# Biaxial strain in the (0001) plane needed for a given volume per atom in SiGe (R-3m)

Search over biaxial strain in the (0001) plane for SiGe (R-3m). Target volume per atom: 22.83 Å³ ± 0.07 Å³. Method PBE, program CP2K. The grid of settings is fixed at -2, -1, 0, +1 and +2 %, so every run has to use one of these.

First run at −1 % gives 21.70 Å³. Current result: too low. Because stretching a crystal usually gives it more volume, 0 % is the setting to try next. The run gives 22.06 Å³.

Drawing a line through the last two results gives about +2.1 %. At +2 % the result is 22.80 Å³. That meets the target of 22.83 Å³ within tolerance. Search closed after three runs.